## Finding the strain along [001] under uniaxial stress that gives W3Mo2 (Fmmm) a desired volume per atom

The question addressed here is at which strain along [001] under uniaxial stress the volume per atom of W3Mo2 (Fmmm) reaches 15.920 Å³, within 0.010 Å³, and it is answered by EAM calculations in LAMMPS 22 Jul 2025. Calculations are available only at -1.5, -0.75, 0, +0.75 and +1.5 %, so the answer can be given only in terms of these settings.

At +0.75 %, the initial run produces 15.892 Å³. The value obtained so far is too low, and since stretching a crystal usually gives it more volume, the next run was placed at +1.5 %, which gave 15.943 Å³. At this point the search stops without success. The results for +0.75 % and +1.5 % enclose the target of 15.920 Å³, yet these neighbouring settings both miss the tolerance. Of the two, +1.5 % comes closest with 15.943 Å³, and a linear estimate between them puts the target at approximately +1.16 %.